We search among 13 crystals of space group Cmmm that contain oxygen for one whose shear modulus equals 144.2 GPa to within 3.0 GPa. Each candidate is calculated in turn, using PBE in the unnamed plane-wave code. Each candidate's mean nearest-neighbour distance is available from earlier calculations, and the table that follows sets these values side by side.

| candidate | mean nearest-neighbour distance (Å) |
|---|---|
| Na6CuAuO4 | 2.118 |
| GeSnO4 | 1.951 |
| W2TeO9 | 1.913 |
| NbWO4 | 2.007 |
| ScTaO4 | 2.011 |
| TaSO | 2.191 |
| TaSeO | 2.239 |
| TaRuO4 | 2.008 |
| WMo2O9 | 1.911 |
| TiSiO4 | 1.840 |
| SiGeO4 | 1.823 |
| CrW2O9 | 1.863 |
| InPO4 | 1.788 |

In earlier results for crystals of space group Cmmm that contain oxygen, a larger mean nearest-neighbour distance has mostly been accompanied by a lower shear modulus. We use this trend to decide which of the candidates to examine.

1. Our first calculation is for TaSO, and it returns a shear modulus of 82.3 GPa.
2. That result is too low, so a crystal with a smaller mean nearest-neighbour distance comes next: GeSnO4, whose mean nearest-neighbour distance is 1.951 Å. It gives 99.1 GPa.
3. Because the last value is too low, the next candidate should have a smaller mean nearest-neighbour distance. SiGeO4, at 1.823 Å, is chosen and yields 157.2 GPa.
4. A linear estimate from the last two results places the target at a mean nearest-neighbour distance of roughly 1.852 Å. Among those left, CrW2O9, with 1.863 Å, is nearest, and its result is 107.1 GPa.
5. Drawing a straight line through the two latest results, we expect the target near a mean nearest-neighbour distance of 1.833 Å. The closest remaining candidate is TiSiO4 (1.840 Å), which yields 144.4 GPa.

This is within the tolerance around the target of 144.2 GPa, so the crystal sought has been found.